Calculations with PBE, run in the unnamed plane-wave code, are used to find the uniaxial strain along x that brings the shortest interatomic distance of Zr (hcp) to 3.187 Å, allowing 0.002 Å either way. The choice is limited, as the calculations can be carried out only at -2, -1, -0.5, 0, +0.5, +1, +1.5, +2, +2.5 and +3 %.

At +0.5 %, the starting point, the result is 3.192 Å. At this point the value is too high. It is well established that stretching a crystal usually moves its atoms apart, so -0.5 % is the sensible next step. It gives 3.186 Å. That is within the tolerance, so the search stops here. If we interpolate between the runs, the setting for exactly 3.187 Å is about -0.333 %.